**Finding a crystal with a wanted band gap among crystals that contain oxygen**

Among 12 crystals that contain oxygen, which reaches a band gap of 2.8 eV to within 0.2 eV? Calculations with VASP 6.6.1 at the r2SCAN+rVV10 level, one crystal at a time, decide it. Below are the formation energies of the candidates, as found in earlier calculations.

```
candidate,formation energy (eV/atom)
Zr3HfO8 (P-4m2),-3.867
Y2Ge2O5 (P-3m1),-2.307
GeO (Cmce),-1.083
WGeO4 (Pnna),-1.960
Mg5CdPb6O12 (I4mm),-1.747
RbMgBO3 (P6_3/mmc),-2.560
PdGeO3 (C2/m),-1.251
SrLaAlO4 (I4mm),-3.571
LaNbSiGeO8 (I-4m2),-2.805
CdSnBr2O2 (P4mm),-1.191
SO2 (Aea2),-1.152
CdCuPb2O4 (I4mm),-0.976
```

Following earlier results for crystals that contain oxygen, in which a higher formation energy mostly came with a smaller band gap, the choice is made accordingly.

1. The search begins with WGeO4, at 1.4 eV.
2. Too low. Next is LaNbSiGeO8, with the lower formation energy of -2.805 eV/atom, giving 2.7 eV.

That matches 2.8 eV within tolerance, and this crystal is the one looked for, found after two runs.